Among 11 crystals of two elements, one with a longitudinal speed of sound of 4.94 km/s within 0.09 km/s is the goal. We compute the longitudinal speed of sound candidate by candidate with PBE in CP2K.

Earlier calculations give the mean nearest-neighbour distance of each candidate, as the table below lists.

\begin{tabular}{lrr}
\hline
candidate & structure & mean nearest-neighbour distance (Å) \\
\hline
RuSi & P2\_13 & 2.395 \\
NbRh3 & Cu3Au type & 2.758 \\
LaS & rock salt & 2.947 \\
SnO2 & Pa-3 & 2.128 \\
NbP4 & P4/mmm & 2.309 \\
ZnS & rock salt & 2.558 \\
ScRu & CsCl type & 2.779 \\
NaCl & rock salt & 2.863 \\
ZnS & zinc blende & 2.362 \\
Si5Ge3 & P-43m & 2.397 \\
HfGe & rock salt & 2.720 \\
\hline
\end{tabular}

The choice follows a trend from earlier results for crystals of two elements: those with a larger mean nearest-neighbour distance mostly have a lower longitudinal speed of sound. The first candidate is ZnS (zinc blende), and its longitudinal speed of sound is 5.35 km/s. To bring the result down, the next candidate is RuSi, whose mean nearest-neighbour distance of 2.395 Å is larger. It gives 6.45 km/s. The calculation for RuSi departs from the target instead of approaching it. Other factors besides the mean nearest-neighbour distance clearly play a part, and the search proceeds. To bring the result down, the next candidate is ScRu, whose mean nearest-neighbour distance of 2.779 Å is larger. It gives 5.43 km/s. The value lies above the target, and LaS, with a larger mean nearest-neighbour distance of 2.947 Å, comes next. The calculation yields 4.88 km/s. This matches the target of 4.94 km/s, and the search stops after four runs.